Selection among crystals that contain palladium by density

To find a crystal with a density of 10.2 g/cm³ (tolerance 0.2 g/cm³) among 11 crystals that contain palladium, we calculated candidates individually with PBE in SIESTA.

The mean atomic mass of each candidate is already known and listed below.

\begin{tabular}{lrr}
\hline
candidate & structure & mean atomic mass (u) \\
\hline
Au2PdPt & P2/m & 174 \\
Mn2ZnPd & P4/mmm & 70 \\
MgZn2Pd & Heusler & 65 \\
AgPd2Sn & P-6m2 & 110 \\
ZnNiAuPd & F-43m & 107 \\
Ti2AuPd & Pmm2 & 100 \\
PdPt2RuGe4 & Pm & 111 \\
CaPd & CsCl type & 73 \\
NiPd & R-3m & 83 \\
NiPd2PtSi4 & Pm & 72 \\
Ti3CoPd2Ge3 & Amm2 & 70 \\
\hline
\end{tabular}

In earlier results for crystals that contain palladium, those with a higher mean atomic mass were mostly found to have a higher density, and the candidates were selected accordingly.

Starting with Mn2ZnPd, we obtain a density of 7.9 g/cm³. The result falls short of the target. Moving to a higher mean atomic mass, we calculated Ti2AuPd (100 u) and obtained 10.2 g/cm³. With this result within the tolerance, the crystal meets the target of 10.2 g/cm³, and no further candidates were examined.